**Target density for Ga5InN6 (P3m1): search over biaxial strain in the (0001) plane**

The question for Ga5InN6 (P3m1) is which biaxial strain in the (0001) plane gives a density of 6.00 g/cm³ within 0.01 g/cm³. Runs with PBE in the unnamed code settle it. Calculations can be done at -1, -0.5, 0, +0.5 and +1 % only, which sets the resolution of the answer.

The search begins at 0 %, which gives 6.09 g/cm³.

Setting +0.5 % is tried next and gives 6.04 g/cm³. The choice follows from the last result being too high, since stretching a crystal usually lowers its density.

A straight line through the last two runs reaches the target at about +0.90 %. The nearest available setting is +1 %, which gives 6.00 g/cm³.

The result is close enough to 6.00 g/cm³, and no further runs are needed.